# Effective electron mass of AlF3 (ReO3 type) as a function of share of F replaced by Cl

Calculations with r2SCAN in VASP are used to find the share of F replaced by Cl at which the effective electron mass of AlF3 (ReO3 type) comes to 0.403 mₑ, allowing a deviation of 0.020 mₑ. Only the settings 0, 16.7, 50, 83.3 and 100 % are accessible to calculation.

At 0 %, the starting point, the result is 0.566 mₑ. The next run uses 16.7 % and gives 0.496 mₑ. It was chosen because the first run, at a setting at one end of the range, had given a value that was too high, which left only settings on one side.

According to a straight line through the last two points, the target lies at about 39 %. Of the available settings, 50 % is nearest. It yields 0.397 mₑ. This result agrees with the target of 0.403 mₑ within the tolerance, and the search ends after three runs.